At which biaxial strain in the (0001) plane does the strain normal to the plane of CuPt (R-3m) come to -0.9 %, within 0.1 %? Runs with r2SCAN in GPAW 26.7.0 were made to find out. Runs were possible only at the following settings: -1, -0.5, +0.5 and +1 %.

At -0.5 %, the first run gave 0.4 %. With the value so far too high, the search moved to the side indicated by the physics, because a crystal that is stretched in a plane usually gets thinner across it. The run at +1 % gave -0.9 %. This was close enough to -0.9 %, and the search was closed after two runs.